Which biaxial strain in the (100) plane brings Si3Ge3N8 (Pm) to the wanted density?

This report tracks a search: we vary the biaxial strain in the (100) plane for Si3Ge3N8 (Pm) until its density reaches 4.18 g/cm³ within 0.01 g/cm³, calculating with MACE-MPA-0 in MACE. We restrict the search to -2.4, -1.2, 0, +1.2 and +2.4 %, since the setup allows runs at these settings only.

The first run, at 0 %, gives 4.24 g/cm³. The last run leaves the value too high. It is known that stretching a crystal usually lowers its density. Accordingly, the next run takes +1.2 %, giving 4.18 g/cm³. The result matches 4.18 g/cm³ within the tolerance, and the search stops after two runs.